The question is which of 14 point defects in crystals that contain nitrogen has a defect formation energy of 1.73 eV to within 0.40 eV. The defect formation energy is obtained candidate by candidate from PBEsol calculations in VASP 6.6.1. For reference, the table lists the outward shift of the neighbours of each candidate, taken from earlier calculations.

| candidate | crystal structure | defect | mean outward shift of neighbours (Å) |
|---|---|---|---|
| HfIN | – | Hf vacancy, sheet, cell of 23 atoms | 0.16 |
| MgGeN2 | P3m1 | N vacancy (next to 1 Ge), cell of 35 atoms | -0.11 |
| ScInN2 | P-3m1 | N vacancy (next to 6 Sc), cell of 35 atoms | 0.10 |
| ZrTi2N3 | P-3m1 | Zr vacancy, cell of 23 atoms | 0.04 |
| GaIn7N8 | P3m1 | In vacancy (site 5 of 7), cell of 47 atoms | 0.21 |
| Al4Ga2As3N3 | P3m1 | N vacancy (next to 4 Al), cell of 35 atoms | 0.01 |
| Hf2CN | R-3m | Hf vacancy, cell of 27 atoms | 0.11 |
| Ti2CN | R-3m | Ti vacancy (next to 3 C and 3 N), cell of 31 atoms | 0.06 |
| Zr2Hf2TiN5 | C2/m | Hf vacancy, cell of 29 atoms | 0.10 |
| Zr6C5N | P-3m1 | Zr vacancy (site 1 of 3), cell of 35 atoms | 0.14 |
| TiTa2N3 | I4/mmm | Ti-on-Ta antisite, cell of 30 atoms | -0.03 |
| Cu4HN | P-42m | H vacancy, +1.2% biaxial strain in the (001) plane, cell of 23 atoms | -0.13 |
| TaMoN2 | P3m1 | N vacancy (site 3 of 4), cell of 31 atoms | 0.00 |
| Sc3AlN4 | P4/mmm | Sc vacancy (site 2 of 2), cell of 31 atoms | 0.12 |

To decide which candidate to try, we rely on earlier results for point defects in crystals that contain nitrogen, in which those with a larger outward shift of the neighbours mostly also have a higher defect formation energy.

We start with the H vacancy in Cu4HN and obtain a defect formation energy of 0.19 eV.

The value is too low. A larger outward shift of the neighbours should help, so we take the N vacancy in MgGeN2, whose outward shift of the neighbours is -0.11 Å, and obtain 1.66 eV.

This crystal satisfies the target of 1.73 eV, which ends the search.